Finding the isotropic strain at which BaZrO3 (cubic perovskite) has a given band gap

The task is to find the isotropic strain at which BaZrO3 (cubic perovskite) has a band gap of 3.01 eV. A deviation of 0.01 eV is allowed. Each run is a calculation with PBEsol, done in the unnamed plane-wave code. The allowed settings are 0, +0.6, +1.2, +1.8, +2.4 and +3 %. We cannot run a calculation at any other setting.

First, a run at 0 %. This gives 3.17 eV.

Since the first run sits at the end of the range and gives a value that is too high, only one direction is open. We try +1.8 %. This gives 3.05 eV.

A straight line through the last two runs reaches the target at about +2.40 %. The nearest setting available is +2.4 %. It gives 3.01 eV.

That is within the tolerance, and no further run is needed.